Which of 12 crystals that contain tellurium has an effective hole mass of 0.360 mₑ, to within 0.010 mₑ? I answer it with r2SCAN in the unnamed plane-wave code, one candidate after another.

The minimum direct gap of each candidate is known from earlier calculations and appears in the table below.

| candidate | structure | minimum direct gap (eV) |
|---|---|---|
| CdTe | wurtzite | 1.213 |
| Zn2TeSe | P-4m2 | 1.583 |
| Ag2GeTeS2 | Imm2 | 0.404 |
| CdPbTe2 | Pmc2_1 | 1.823 |
| Mg2AlAgTe4 | I-42m | 2.307 |
| GeSn4Te5 | I4 | 0.660 |
| Zn3CdTe3Se | P3m1 | 0.701 |
| Zn5CdTe6 | P31m | 1.647 |
| SrCaTe2 | P4/mmm | 2.068 |
| ZnCdTe2 | P3m1 | 1.244 |
| Zn2CdTe2Se | Cm | 1.228 |
| Zn5Cd2Te7 | R3m | 1.353 |

Among crystals that contain tellurium, a larger minimum direct gap mostly goes with a larger effective hole mass, according to earlier results. That guides which candidate I try.

For Zn5CdTe6, the first candidate, the effective hole mass comes out at 0.273 mₑ.

Since the result lies below the target, I pick SrCaTe2, whose minimum direct gap is larger at 2.068 eV. It gives 0.365 mₑ.

This lies within the tolerance, so the search ends with this crystal after two runs.